Question: at what pressure does the lattice parameter c of K5AgTe3 (P-62m) reach 4.772 Å, within 0.020 Å? I answered this with PBEsol calculations in GPAW 26.7.0. There are no runs outside 0, 0.5, 1 and 2 GPa, so intermediate settings cannot be checked.

Starting at 2 GPa gives 4.577 Å. Current result: too low. Pressure usually shortens the lattice parameters, so the correction points one way, and 0.5 GPa is the next run. It gives 4.869 Å.

The last two runs, joined by a straight line, reach the target at roughly 1.00 GPa. At 1 GPa, the nearest possible setting, the result is 4.762 Å. So 1 GPa is the answer, giving 4.762 Å against a target of 4.772 Å, after three runs.